We want the pressure at which NbSbO4 (Cmmm) has a lattice parameter a of 6.974 Å. A tolerance of 0.008 Å is allowed. The runs use PBE in SIESTA. The setting is limited to a fixed set. It can take 0, 4, 8 and 12 GPa, and nothing in between.

First run: 0 GPa. Result: 7.143 Å. So far the value is too high. Physics helps here: pressure usually shortens the lattice parameters. The next run therefore uses 8 GPa and gives 7.030 Å. Draw a straight line through the last two points. It hits the target near 12.0 GPa. The next run is at 12 GPa and gives 6.979 Å. This is within the tolerance. The search ends after three runs.